**Choice of pressure for a set volume per atom of HfSi5SnC5 (P3m1)**

This entry seeks the pressure at which HfSi5SnC5 (P3m1) has a volume per atom of 12.67 Å³. A deviation of 0.07 Å³ is accepted. The runs use PBEsol in VASP. The permitted settings are 0, 5, 10 and 15 GPa. Runs at other settings are not possible.

At 0 GPa the result is 12.90 Å³. The value so far is too high. It is known that pressure lowers the volume per atom. The next setting is chosen on the side this points to. That setting is 10 GPa. It gives 12.22 Å³. A linear estimate from the last two runs puts the target near 3.4 GPa. The run is made at 5 GPa, the closest setting. The result is 12.54 Å³. The results for 0 GPa and 5 GPa straddle 12.67 Å³. The two settings are neighbours, so no setting lies between them. Neither result is close enough. The closest setting is 5 GPa, with a value of 12.54 Å³. The target would be reached at about 3.2 GPa on a straight line.